### Search over strain along [001] under uniaxial stress for a given transverse strain in NiWO4 (P2/c)

PBEsol calculations in VASP are used to find at which strain along [001] under uniaxial stress the transverse strain of NiWO4 (P2/c) equals -0.3 %, within 0.1 %. Calculations can be carried out only at the following settings: -1.5, -0.75, +0.75 and +1.5 %.

A first run at -1.5 % yields 0.5 %. So far the result is too high, and a crystal that is stretched in one direction usually shrinks across it. This points to -0.75 % as the next setting, which yields 0.2 %.

Drawing a straight line through the last two results points to about +0.50 %. At +0.75 %, the nearest setting available, the result is -0.2 %. This meets the target of -0.3 % within the tolerance, and no further runs are needed after three runs.